The aim is to find the thickness of a film with (100) faces at which the work function of RhO2 (rutile) reaches 6.321 eV, to within 0.006 eV. This is determined from calculations with PBE in CP2K 2026.2. The crystal structures were relaxed beforehand with PBEsol. Results can only be obtained for 4.5, 6.7, 8.9 and 11.2 Å.

Starting at 11.2 Å, the result is 6.433 eV. A value above the target from the first run, taken at an end of the range, leaves only one direction open. Next in that direction is 6.7 Å, with a result of 6.375 eV.

Still short of the target, though in the right direction. Going further, to 4.5 Å, gives 6.319 eV. The result is within the tolerance, and no further runs are needed.